### Controlling the mean nearest-neighbour distance of ScVO4 (I4_1/a) with the thickness of a film with (001) faces

We want to find the thickness of a film with (001) faces at which the mean nearest-neighbour distance of ScVO4 (I4_1/a) reaches 1.7885 Å, within 0.0009 Å. To answer this, we run PBEsol calculations in the unnamed plane-wave code. The settings open to us are limited to 5.3, 7.9, 10.6 and 13.2 Å, so only these can be considered.

The first run, at 7.9 Å, gives 1.7844 Å.

That lies below the target. To see which direction helps, we add a run at 13.2 Å, and obtain 1.7889 Å.

That lies close enough to the target of 1.7885 Å, and the search is complete after two runs.